For BeSe (zinc blende), I determine with r2SCAN calculations in the unnamed code the share of Se replaced by I at which the lattice parameter a comes to 5.185 Å within 0.004 Å. I could only run calculations at 0, 3.7, 6.25 and 12.5 %, so the answer is restricted to these settings.

I begin at 0 %, where I find 5.162 Å.

My first result, obtained at one limit of the settings, was below the target. With only one direction left to explore, I ran 3.7 % next and obtained 5.182 Å.

The result agrees with 5.185 Å within the tolerance, which concluded the search. In total I made two runs.